We ask at which pressure the lattice parameter a of Tl3AsSe3 (R3m) reaches 9.9914 Å, within 0.0300 Å. We answer this with PET-MAD-S 1.6 calculations in UPET 0.3.1. Calculations are available only at 0, 1, 2 and 3 GPa.

At 3 GPa, the first calculation yields 9.7028 Å.
The result to date is too low. The next step follows from the fact that pressure usually shortens the lattice parameters. Setting 1 GPa gives 9.9915 Å.
This agrees with the target within the tolerance, and the search ends.